Locating the strain along [100] under uniaxial stress at which ZrTi2NbSi8 (Pm) reaches a set uniaxial stress

At which strain along [100] under uniaxial stress does the uniaxial stress of ZrTi2NbSi8 (Pm) reach -4.4 GPa, within 0.4 GPa? We answer this with r2SCAN calculations in VASP 6.6.1. The setting can take the values -2, -1, +1 and +2 %, and runs at intermediate settings are not possible.

At +1 %, the first result is 2.1 GPa.
The value so far is too high. Since more stretching needs more tensile stress, the next run moves to -2 %. It gives -4.5 GPa.
This is within the tolerance, so the search stops here.